Matching a required effective electron mass among crystals that contain zinc

Which of 10 crystals that contain zinc reaches an effective electron mass of 0.40 mₑ, within 0.01 mₑ? Candidates are calculated one after another with PBEsol in VASP. For each candidate, the band gap is available from earlier calculations. The values are as follows.

```
candidate             band gap (eV)
Zn3In3As2PTe3 (Cm)              0.3
Mg2Zn2CdTe5 (Imm2)              1.4
MgZn2O3 (R3)                    1.4
Rb2BaZnF6 (P4/mmm)              3.9
Zn5Se4S (R3m)                   1.3
Zn2GaInO5 (P6_3/mmc)            1.2
MgZn7O8 (Amm2)                  0.9
Mg6ZnS7 (R-3m)                  1.8
CaZnO2 (R3m)                    1.5
Zn3Hg2S5 (R3m)                  0.3
```

Among crystals that contain zinc, a larger band gap has mostly gone with a larger effective electron mass in earlier results. The search uses this to choose candidates. Zn2GaInO5 is calculated first and gives 0.19 mₑ. To raise the value, Mg6ZnS7 (band gap 1.8 eV, so larger) is tried: 0.40 mₑ. This is close enough to 0.40 mₑ. The crystal sought has been found after two runs.